This section asks what pressure brings the minimum direct gap of LuPO4 (I4_1/amd) to 6.58 eV. A tolerance of 0.04 eV applies, and the calculations use PBE+D3 in CP2K. Calculations are available only at 0, 5, 10 and 15 GPa.

The first setting tried is 0 GPa. It gives 5.86 eV. The opening run, at an outermost setting, returned a value below the target. All remaining candidates lie on one side of it. The search continues with 10 GPa, which gives 6.38 eV. A linear estimate based on the two most recent runs gives about 13.8 GPa. The nearest setting available is 15 GPa, and the result there is 6.60 eV. With this value the target is reached within the tolerance. The search is complete.